## The surface energy of films that contain magnesium and a search for a chosen value

Here we search 12 films that contain magnesium for one whose surface energy comes to 2.6 J/m² within 0.1 J/m². Calculations with MACE-MPA-0+D3(BJ) in MACE 0.3.16 are run for one candidate at a time. Before starting, it helps to look at the mean nearest-neighbour distance of the candidates, which earlier calculations have already provided.

\begin{tabular}{lrrr}
\hline
candidate & crystal structure & film & mean nearest-neighbour distance (Å) \\
\hline
MgCdSeS(11-20) & P3m1 & 4.2 Å & 2.439 \\
Mg2Be4P3N(010) & Cm & 5.3 Å & 1.991 \\
MgTe(11-20) & wurtzite & 20.5 Å & 2.759 \\
Mg3ZnO4(010) & C2/m & 6.0 Å & 2.014 \\
MgZn2O3(010) & Imm2 & 19.4 Å & 1.959 \\
MgSnO2(100) & P4/nmm & 7.8 Å & 2.034 \\
MgZnSeS(11-20) & P3m1 & 4.0 Å & 2.338 \\
MgAlInO4(11-20) & R3m & 6.6 Å & 1.918 \\
Mg5CdO6(100) & C2/m & 9.2 Å & 2.078 \\
Mg2CdSeS2(100) & Cmc2\_1 & 18.5 Å & 2.454 \\
MgSiN2(110) & I-42d & 4.9 Å & 1.770 \\
Mg3Zn2O5(110) & I4/mmm & 8.5 Å & 2.110 \\
\hline
\end{tabular}

To choose among the candidates, we relied on a trend seen in earlier results for films that contain magnesium: a larger mean nearest-neighbour distance mostly goes with a lower surface energy.

1. Our first choice is MgSnO2(100), with a calculated surface energy of 1.1 J/m².
2. This is too low, so we next take a crystal with a smaller mean nearest-neighbour distance: MgSiN2(110), whose mean nearest-neighbour distance is 1.770 Å. It gives 2.7 J/m².

So this is the crystal that was sought, and the search ends at this point.